**Finding the biaxial strain in the (100) plane that gives MgSiN2 (Pna2_1) a chosen density**

Using PBEsol in VASP 6.6.1, I searched for the biaxial strain in the (100) plane at which MgSiN2 (Pna2_1) has a density of 3.149 g/cm³, with a tolerance of 0.008 g/cm³. Only a fixed set of settings was available for the calculations, namely -3, -2, -1 and 0 %, so the answer has to be one of these.

Starting at 0 % gives a value of 3.132 g/cm³.

It is known that stretching a crystal usually lowers its density. As the result up to this point was too low, this pointed towards -1 %, which gave 3.173 g/cm³. No setting gave a result within the tolerance. The target of 3.149 g/cm³ lies between the results for -1 % and 0 %, which are neighbouring settings, but neither is close enough. The nearer of the two is 0 %, with 3.132 g/cm³, and a straight line between the two results reaches the target at about -0.4 %.